Among 12 crystals that contain oxygen, a crystal is sought with a band gap of 2.128 eV, within a tolerance of 0.100 eV. The band gap of each candidate is calculated in turn with PBE, using VASP.

The candidates, together with their mean nearest-neighbour distances from earlier calculations, are listed below.

| candidate | mean nearest-neighbour distance (Å) |
|---|---|
| CdHClO (P6_3mc) | 1.752 |
| SmO (rock salt) | 2.518 |
| BiSbO4 (Cmmm) | 2.073 |
| NbInO4 (Imm2) | 1.937 |
| LaMgAlO4 (I4mm) | 1.892 |
| Al2Ga2SiO8 (Cm) | 1.810 |
| LaFe2SbO6 (R32) | 2.049 |
| Si3GeO8 (R3m) | 1.623 |
| ZrHfPb2O6 (Amm2) | 2.113 |
| Na2Sb2SeO3 (Imm2) | 2.299 |
| SrMnSO (Pmmm) | 2.315 |
| Ga2CoO4 (spinel) | 2.000 |

Previous results for crystals that contain oxygen indicate that the band gap is mostly smaller where the mean nearest-neighbour distance is larger. This relation informs the selection.

SmO is calculated first and gives 0.000 eV. This result is too low, so a crystal with a smaller mean nearest-neighbour distance is taken next: BiSbO4, with a mean nearest-neighbour distance of 2.073 Å. It gives 0.822 eV. To raise the result, the search moves to a smaller mean nearest-neighbour distance, selecting LaMgAlO4 (1.892 Å). The value obtained is 2.198 eV. Accordingly, this is the crystal that was looked for, and no further candidates need be examined.